At which biaxial strain in the (110) plane does the mean nearest-neighbour distance of GaAlP2 (P-4m2) reach 2.3708 Å, within 0.0010 Å? Calculations with PBEsol in Quantum ESPRESSO answer this. Runs could be performed at 0, +1.2, +2.4 and +3.6 % and at no other settings.

The first run, at 0 %, gives 2.3606 Å. Here the value was too low, and stretching a crystal usually moves its atoms apart. The next setting chosen on that basis was +1.2 %, giving 2.3702 Å. The result falls within the tolerance, which concluded the search.